The aim is to find, among 14 crystals of two elements, a crystal whose maximum zone-centre phonon frequency without LO shift is 625.11 cm⁻¹ to within 30.00 cm⁻¹. The maximum zone-centre phonon frequency without LO shift was computed with PET-MAD-S 1.6 in UPET 0.3.1, one candidate at a time.

For each candidate, the volume per atom is already known from earlier calculations, as listed below.

| candidate | structure | volume per atom (Å³) |
|---|---|---|
| SrZn2 | cubic Laves | 22.51 |
| LaP | rock salt | 27.35 |
| PbO2 | rutile | 14.17 |
| GaN | wurtzite | 11.37 |
| Na3P | P6_3/mmc | 23.07 |
| ScAl3 | Cu3Au type | 17.20 |
| Mg5Cd3 | Pmm2 | 21.43 |
| Ti2Ni | antifluorite | 16.28 |
| Ta2S5 | I4/mmm | 33.79 |
| CdO2 | Pa-3 | 12.46 |
| ZrSi3 | I4/mmm | 15.37 |
| CaH2 | fluorite | 13.01 |
| Ta8C5 | R-3m | 13.10 |
| LiCl | rock salt | 16.78 |

Earlier results for crystals of two elements show that those with a larger volume per atom mostly have a lower maximum zone-centre phonon frequency without LO shift. We use this to guide the choice of candidates. For the first candidate, ScAl3, the calculation yields a maximum zone-centre phonon frequency without LO shift of 335.68 cm⁻¹. This is below the target, so we turned to GaN, whose volume per atom of 11.37 Å³ is smaller. Its result is 681.79 cm⁻¹. The linear estimate based on the last two results is a volume per atom of about 12.32 Å³. We therefore calculated CdO2, whose volume per atom of 12.46 Å³ is the closest among those left, and obtained 902.98 cm⁻¹. The result for CdO2 moved away from the target, against the rule of thumb, so the volume per atom is not all that matters here. The search continues nonetheless. Since the result is too high, we moved to a larger volume per atom and calculated LiCl (16.78 Å³), obtaining 189.49 cm⁻¹. From the last two results, a straight line suggests a volume per atom of about 14.14 Å³. The nearest candidate still available is PbO2, with 14.17 Å³, and its result is 637.44 cm⁻¹. This crystal satisfies the target of 625.11 cm⁻¹, which ends the search.